# Selecting a crystal by band gap from crystals that contain aluminium

Which of 12 crystals that contain aluminium has a band gap of 5.16 eV, within 0.20 eV? The band gap is calculated with LDA in ABINIT, one candidate at a time. All structures come from an earlier relaxation with PBE. The mean atomic mass of the candidates, known in advance, is listed below.

| candidate | structure | mean atomic mass (u) |
|---|---|---|
| AlInP2 | R3m | 51 |
| AlBN2 | P3m1 | 16 |
| MgAl2O4 | spinel | 20 |
| AlRu | CsCl type | 64 |
| Al5Sb3As2 | I-4m2 | 65 |
| Al2Pb | Immm | 87 |
| Al3InP4 | R3m | 40 |
| ScAlBi2O6 | R3 | 59 |
| TiAl | P4/mmm | 37 |
| AlGaPN | Pmm2 | 35 |
| RbAlSiO4 | P6_3 | 29 |
| Al2Ga | Immm | 41 |

Earlier results for crystals that contain aluminium show that those with a higher mean atomic mass mostly have a smaller band gap. This guides the choice among the candidates.

Starting with Al5Sb3As2, the result is 0.91 eV. Too low, so the search moves to a lower mean atomic mass. The choice is MgAl2O4, with 20 u, which gives 5.07 eV. Its result meets the target of 5.16 eV within the tolerance, and the search among the crystals ends.